So for ZnO (zinc blende), we're looking for the share of Zn replaced by Mg where the bulk modulus comes out at 129 GPa, within 1 GPa. The runs are PET-MAD-S 1.6, done in UPET 0.3.1. Runs are possible at 0, 25, 50, 75 and 100 %. That's the full list.

Let's begin at 50 %. We get 134 GPa. That's too high. One run doesn't tell us which way to go. So we try 25 % next. It gives 140 GPa. The straight line through the last two results reaches the target near 71 %. So next is 75 %, the closest we have. That gives 129 GPa. Close enough to 129 GPa. We can stop.